Tuning the density of TaNbP2 (Pc) by biaxial strain in the (001) plane

Target: density of TaNbP2 (Pc) at 9.181 g/cm³ ± 0.020 g/cm³. Variable: biaxial strain in the (001) plane. Method PBEsol, program GPAW 26.7.0. Runs are available only at -2, -1, 0, +1 and +2 %.

Initial setting +2 %, result 8.794 g/cm³. Because stretching a crystal usually lowers its density, a value that is too low calls for a step toward +1 %. Run at +1 %: 8.893 g/cm³. A line through the last two results gives about −1.9 %. Nearest setting is −2 %, result 9.175 g/cm³. This is within the tolerance around the target of 9.181 g/cm³, so the search ends here after three runs.